Which of 11 crystals that contain gallium has a band gap of 2.27 eV, within a tolerance of 0.09 eV? To answer this, the band gap is computed for each candidate in turn with PBE0@PBE in GPAW. The atomic positions and cell shapes were taken from earlier relaxations carried out with PBE.

The following table lists the candidates together with their mean atomic mass, which is already known.

```
candidate	structure	mean atomic mass (u)
CaLiGaF6	P-31c	25.64
AlGa2P3	I-4m2	43.23
Al2Ga2As3N	Cm	54.02
Al5Ga2InN8	P-42m	31.33
GaInO3	I4/mcm	46.51
AlGa5As3P3	Pm	57.77
AlGa3P4	Amm2	45.01
Al2GaInN4	Ama2	36.82
Al2Ga2AsP2N	Cm	43.04
AlGaWO6	P-42_1m	41.84
Al3Ga2BP6	P3m1	34.75
```

In crystals that contain gallium, a higher mean atomic mass has usually been associated with a smaller band gap. This observation, limited to crystals that contain gallium, guides the order in which candidates are examined.

1. Starting with AlGa2P3, the calculated band gap amounts to 2.93 eV.
2. Since the value exceeds the target, the search turns to a crystal with a higher mean atomic mass, namely GaInO3 (46.51 u). The result is 2.34 eV.

The result matches the target of 2.27 eV, so this crystal is the one sought, found after two runs.